At which strain along [100] under uniaxial stress does Si2GeSnO8 (Cmm2) reach a minimum direct gap of 1.99 eV, within 0.01 eV? We answer that by running LDA calculations in CP2K. The geometries come from an earlier relaxation with PBE. The runs are limited to -3, -2, -1 and 0 %, with nothing in between.

The first run, at 0 %, gives 1.89 eV. Too low on the first try, and that was at the end of the range, so there is nothing further in that direction. We go to -2 %, which comes out at 2.01 eV. The results at -2 % and 0 % straddle the target, so we go to -1 %, between the two, and get 1.95 eV. Neither -2 % nor -1 % gets within the tolerance of the target, even though 1.99 eV falls between their results and there is no setting in between. Of the two, -2 % comes closest, at 2.01 eV. Drawing a line between them, we'd expect to reach the target near -1.7 %.